Which biaxial strain in the (110) plane gives LiCl (rock salt) a minimum direct gap of 8.425 eV, within 0.020 eV? Each run is a PBE0 calculation in PySCF. Structures were relaxed beforehand with PBEsol. The available settings are -2, -1, 0, +1 and +2 %, and no runs can be made at other values.

Initial setting -2 % gives 8.768 eV.
The first run used a setting at one end of the available range, and its value came out too high. Only settings on one side remain, so the next run uses 0 %. It gives 8.716 eV.
Right direction, not far enough. Next at +1 %: 8.576 eV.
The last two points put the target near +2.1 % on a straight line. Run at +2 %, the nearest available, gives 8.433 eV.
This meets the target within the tolerance, and no further runs are needed.

Runs, in the order made:

<table>
<tr><th>strain (%)</th><th>minimum direct gap (eV)</th></tr>
<tr><td>-2</td><td>8.768</td></tr>
<tr><td>0</td><td>8.716</td></tr>
<tr><td>1</td><td>8.576</td></tr>
<tr><td>2</td><td>8.433</td></tr>
</table>